Calculations with LDA in the unnamed code search 10 crystals that contain gold for a bulk modulus of 183.1 GPa, within 6.0 GPa. One candidate is calculated at a time.

The volume per atom of every candidate is known from earlier calculations. It is listed in the following table.

```
candidate    structure  volume per atom (Å³)
Cu3Au4PdSn4       C2/m                 17.42
CrAuO2            C2/m                 11.13
AuPt              R-3m                 15.60
MnAlNiAu          Pmmm                 12.89
NiAuSn8           C222                 22.87
AuPt           WC type                 15.66
Mg4Ag3Au         Im-3m                 16.83
Mg4AgAu3         Im-3m                 16.70
AuPt         CsCl type                 15.67
Mg2AgAu         P4/mmm                 16.75
```

Earlier results for crystals that contain gold suggest a rule. A larger volume per atom mostly comes with a lower bulk modulus. Candidates were chosen with this in mind.

The first candidate is Mg4AgAu3. Its bulk modulus is 98.3 GPa.

This falls short of the target. MnAlNiAu is chosen next, since its volume per atom of 12.89 Å³ is smaller. The result is 186.0 GPa.

This is the crystal that was looked for. No further crystals were checked.